Matching a target minimum direct gap among crystals that contain bromine

The aim is to find, among 12 crystals that contain bromine, one whose minimum direct gap is 2.1 eV within 0.2 eV. Candidates are done one at a time, with r2SCAN+D3(BJ) in VASP. For each candidate, the formation energy is already known from earlier calculations. The values follow.

| candidate | structure | formation energy (eV/atom) |
|---|---|---|
| C5Br4 | P2_1/c | 0.108 |
| NbBr5 | I4/m | -1.130 |
| WAsBr | P6_3mc | -0.100 |
| SnPbBr6 | P312 | -1.055 |
| BiBrO | P4/nmm | -1.388 |
| ZnCdBr2Cl2 | Cm | -1.266 |
| H2C9S2Br2N2 | P-1 | 0.067 |
| BeBrCl | Ima2 | -1.481 |
| SrCaBr4 | P4/nmm | -2.320 |
| Mg4I5Br3 | Cm | -1.620 |
| BeBr2 | Ibam | -1.317 |
| Mg2PBr | R3m | -0.940 |

Earlier results for crystals that contain bromine show that a higher formation energy mostly goes with a smaller minimum direct gap. This guides the choice among the candidates.

First comes Mg4I5Br3, with a minimum direct gap of 4.3 eV.

The result is above the target, so a crystal with a higher formation energy comes next. This is SnPbBr6, with -1.055 eV/atom. Its result is 2.1 eV.

This is the crystal sought. The search took two runs.